Calculations with revPBE in GPAW 26.7.0 are used to search 9 crystals of four elements for an effective electron mass of 0.257 mₑ, within 0.030 mₑ. One candidate is calculated at a time. Structural relaxation was carried out in advance with r2SCAN, not with the method used for the values reported here.

The candidates and their minimum direct gap, as obtained in earlier calculations, are listed in the table below.

| candidate | minimum direct gap (eV) |
|---|---|
| Ga5SbAs3P (Cm) | 0.467 |
| Y3BiSe2O4 (Amm2) | 2.165 |
| Cs2NaYCl6 (Fm-3m) | 5.180 |
| MgPbSeS (Pmm2) | 1.882 |
| Ag5PS4Cl2 (Amm2) | 1.757 |
| K5PS4Cl2 (Amm2) | 3.056 |
| Tl6SiGeF14 (Cmmm) | 3.591 |
| MgCdSeS (Pmm2) | 1.733 |
| GeSnTeSe (R3m) | 0.487 |

Previous results for crystals of four elements suggest that a larger minimum direct gap is mostly accompanied by a larger effective electron mass. The next candidate is chosen on this basis. A first calculation, for MgCdSeS, gives 0.179 mₑ. Since the result falls short of the target, the next candidate should have a larger minimum direct gap. This is MgPbSeS (1.882 eV), which gives 0.616 mₑ. Since the result exceeds the target, the next candidate should have a smaller minimum direct gap. This is Ag5PS4Cl2 (1.757 eV), which gives 0.243 mₑ. This is the crystal in question, and no further candidates are examined.